**NbNO (I4_1md): adjusting pressure to reach a required volume per atom**

At which pressure does the volume per atom of NbNO (I4_1md) reach 12.82 Å³, within 0.06 Å³? This is answered by calculations with PET-OMAD-S in UPET 0.3.1. Calculations are available only at the following settings: 0, 4, 8 and 16 GPa.

The search starts at 4 GPa. The result there is 12.72 Å³. Result so far: too low. Physical basis for the next step: pressure lowers the volume per atom. Next setting: 0 GPa, giving 13.01 Å³. The search ends without a match. Between the neighbouring settings 0 GPa and 4 GPa the result passes the target of 12.82 Å³, yet both results lie outside the tolerance. 4 GPa comes closest, at 12.72 Å³. Linear interpolation puts the target at about 2.6 GPa.